## Pressure needed for a given minimum direct gap in HgS (P3_221)

At what pressure does the minimum direct gap of HgS (P3_221) come to 1.21 eV, within a tolerance of 0.01 eV? Calculations with optPBE-vdW in VASP are used to find out. Calculations for this entry are available only at 0, 0.5, 1, 1.5 and 2 GPa.

A first calculation at 2 GPa returns 1.15 eV. The opening run sat at the end of the available range and fell short of the target. Only one direction is left to try, so 1 GPa follows, with a result of 1.27 eV. By a linear estimate from the last two runs, the target should lie near 1.50 GPa. Using the closest available setting, 1.5 GPa, gives 1.21 eV. With this the result falls inside the tolerance, so no further runs are needed.

The following table gathers all of these runs in the order in which they were carried out.

```json
[
  {"pressure (GPa)": 2, "minimum direct gap (eV)": 1.15},
  {"pressure (GPa)": 1, "minimum direct gap (eV)": 1.27},
  {"pressure (GPa)": 1.5, "minimum direct gap (eV)": 1.21}
]
```